### The share of O replaced by N at which PbTiO3 (P4mm) attains a given lattice parameter a

The task is to find the share of O replaced by N that brings the lattice parameter a of PbTiO3 (P4mm) to 3.8557 Å, within 0.0020 Å, with MACE-MPA-0 calculations in MACE. Calculations are available only at 0, 5.56, 8.33 and 16.67 %.

The search starts at 16.67 %, which gives 3.8734 Å. The value from the first run, made at an extreme setting, exceeds the target. With the search thus confined to one side, 5.56 % follows and gives 3.8483 Å.

Drawn through the last two runs, a straight line meets the target at about 8.8 %. The next run is at 8.33 %, the nearest setting, and gives 3.8559 Å. This is close enough to the target, and three runs suffice.